# Determination of the biaxial strain in the (001) plane at which LiCl (rock salt) attains a specified minimum direct gap

This record addresses the following question: at which biaxial strain in the (001) plane does the minimum direct gap of LiCl (rock salt) reach 7.39 eV, within 0.02 eV? The answer is determined by calculations with r2SCAN in GPAW 26.7.0. The search is restricted to the computed settings, namely -2, -1, 0, +1 and +2 %.

Starting at +1 %, the value obtained is 7.18 eV. This is below the target. Since one run does not show which direction to take, a second run is made at -1 %, giving 7.33 eV. A linear estimate from the last two results places the target near -1.8 %. The closest setting, -2 %, gives 7.39 eV. This value lies within the tolerance of the target, and the search stops after three runs.